The question for this entry: which of 9 crystals that contain molybdenum has a Young's modulus of 513 GPa, within 10 GPa? We calculate the Young's modulus with HSE06 in the unnamed code, one candidate at a time.

The table below lists the formation energy of each candidate, taken from earlier calculations.

| candidate | formation energy (eV/atom) |
|---|---|
| Pt4Mo (I4/m) | −0.310 |
| TaMoN2 (Pmma) | −0.676 |
| Ta3MoN4 (P-6m2) | −1.028 |
| V2FeMo (Heusler) | 0.138 |
| VMoSi2C4 (P3m1) | 0.061 |
| Ta3MoC4 (Pmmm) | −0.512 |
| RuMoGe (P-6m2) | −0.194 |
| AlRu3Mo2 (P4/mmm) | −0.242 |
| WMo3N4 (P-3m1) | −0.307 |

Among crystals that contain molybdenum, a higher formation energy mostly goes with a lower Young's modulus, according to earlier results. This tells us where to look first. We begin with VMoSi2C4 and obtain 198 GPa. To bring the value up we choose a lower formation energy: TaMoN2 has −0.676 eV/atom and gives 520 GPa. This is within the tolerance, so the search ends with this crystal after two runs.